From a set of 9 crystals that contain germanium, a crystal with a minimum direct gap of 1.18 eV (tolerance 0.09 eV) is sought. The calculations are carried out with RPBE in VASP, for one candidate at a time.

The table below shows the mean nearest-neighbour distance of each candidate, as obtained in earlier calculations.

| candidate | structure | mean nearest-neighbour distance (Å) |
|---|---|---|
| Ge2N2O | Cmc2_1 | 1.83 |
| GeTe | rock salt | 3.04 |
| BeGeP2 | I-42d | 2.24 |
| HfTiGe2O8 | Immm | 1.96 |
| SiGe | zinc blende | 2.45 |
| ZrHfSiGeO8 | I-4 | 1.82 |
| Ge2SnO6 | C222 | 1.78 |
| MgGeO3 | R-3 | 1.95 |
| Si2GeN4 | I-42d | 1.78 |

Among crystals that contain germanium, earlier results indicate that a larger mean nearest-neighbour distance mostly goes with a smaller minimum direct gap. The choice of candidates follows this trend.

1. The initial calculation, for BeGeP2, returns 1.39 eV.
2. That is too high, so the next candidate has a larger mean nearest-neighbour distance: SiGe, at 2.45 Å. It gives 1.18 eV.

This is close enough to the target of 1.18 eV, and the search concludes with this crystal after two runs.